Search for a target band gap among crystals of space group P6_3/mmc

Which of 8 crystals of space group P6_3/mmc has a band gap of 4.5 eV, to within 0.2 eV? The band gap is obtained candidate by candidate from HSE06 calculations in the unnamed plane-wave code. The crystal structures were relaxed beforehand with LDA. Already known for all candidates is the mean atomic mass, shown in the table below.

| candidate | mean atomic mass (u) |
|---|---|
| LiAlO2 | 16.5 |
| VMoN2 | 43.7 |
| LiGaO2 | 27.2 |
| MgMoN2 | 37.1 |
| LiScO2 | 21.0 |
| MnMoN2 | 44.7 |
| NiO | 37.3 |
| LiInO2 | 38.4 |

The choice of candidates rests on a trend seen in earlier results for crystals of space group P6_3/mmc, where a higher mean atomic mass mostly comes with a smaller band gap.

1. MnMoN2 is taken first and gives 0.0 eV.
2. A result below the target calls for a crystal with a lower mean atomic mass. The next candidate, LiScO2 (21.0 u), gives 5.5 eV.
3. Following a straight line through the two most recent results leads to a mean atomic mass near 25.3 u. The next candidate is therefore LiGaO2, at 27.2 u, giving 4.5 eV.

With its result inside the tolerance, this crystal is the one sought, and no further candidates are examined.